The pressure that brings the band gap of LaLuAl2O6 (P-3m1) to 3.59 eV ± 0.02 eV is sought, using PBEsol in VASP 6.6.1. Permitted settings for the runs are 0, 5, 10, 15 and 20 GPa. Intermediate values are not available.

At 20 GPa, the result is 3.68 eV. The first run already used a setting at the end of the range, and its value came out too high. That leaves only the settings on one side of it, so the next run uses 10 GPa. It gives 3.48 eV. From a straight line through the last two points, the target lies near 15.5 GPa. At 15 GPa, the nearest setting, the result is 3.58 eV. With this result inside the tolerance, the search ends. It took three runs.